For VO2 (rutile), the pressure is varied until the volume per atom equals 9.55 Å³ within 0.03 Å³. Each run uses r2SCAN in the unnamed code. The available settings are restricted to -2, -1, 0, 3, 7, 30, 50, 75 and 100 GPa.

The search starts at 0 GPa, which gives 9.72 Å³. So far the result is too high. It is known that pressure lowers the volume per atom. The next setting is therefore 7 GPa, and it yields 9.47 Å³. By a linear estimate through the last two points, the target lies at about 4.8 GPa. The next run uses 3 GPa and yields 9.61 Å³. No available setting meets the target. The neighbouring settings 3 GPa and 7 GPa give results on either side of 9.55 Å³, both outside the tolerance. Closest is 3 GPa, with 9.61 Å³. Linear interpolation between the two places the target at about 4.7 GPa.